To find the pressure at which Ge2SnPbTe5 (P3m1) attains a lattice parameter a of 4.245 Å, within 0.003 Å, we performed a series of rev-vdW-DF2 calculations with VASP. Since runs are possible only at 0, 0.5, 1 and 2 GPa, the answer is restricted to these values.

We began at 0 GPa, where the calculation yields 4.274 Å. It is known that pressure usually shortens the lattice parameters. As the current result was too high, this pointed to 1 GPa as the next setting, and the run there gave 4.243 Å.

This result, 4.243 Å at 1 GPa, lies within the tolerance of the target, so the search ends after two runs. Interpolation between the existing runs indicates that exactly 4.245 Å corresponds to a setting of about 0.935 GPa.